Among 14 films with (100) faces that contain arsenic, which one reaches an electron affinity of 3.55 eV, within 0.04 eV? Candidates are calculated one by one with HSE06@PBE in GPAW. For the structures themselves, a prior relaxation with r2SCAN was used.

Here is the band gap for each candidate, taken from earlier calculations:

```
candidate,crystal structure,film,band gap (eV)
AlInAs2(100),Pmn2_1,6.2 Å,1.175
Ga5As3P2(100),Imm2,7.9 Å,1.754
Al2GaAs3(100),Imm2,12.1 Å,1.697
Ga2InAs2P(100),Imm2,8.1 Å,1.825
AlGa4As5(100),Imm2,6.0 Å,0.883
AlGa2Sb2As(100),Imm2,4.3 Å,1.416
Ga5As2P3(100),C2,13.1 Å,1.615
AlIn2As3(100),I-4m2,6.3 Å,0.934
Al2GaSbAs2(100),I-4m2,4.2 Å,1.875
Al3As2P(100),I-4m2,6.0 Å,1.014
AlGa2SbAs2(100),I-4m2,8.2 Å,1.381
GaAlAs2(100),Pmn2_1,8.0 Å,1.749
Al5AsP4(100),Imm2,7.8 Å,2.142
Al2BAsP2(100),I-4m2,3.6 Å,2.511
```

Among films with (100) faces that contain arsenic, a larger band gap mostly goes with a smaller electron affinity, at least in earlier results. That is a useful guide here. For AlGa4As5(100), the first candidate, the calculation gives 4.60 eV. To bring the value down, Al2GaSbAs2(100) is next, as its band gap is larger (1.875 eV). The result is 3.56 eV. With that, the search is over, since this crystal meets the target within tolerance.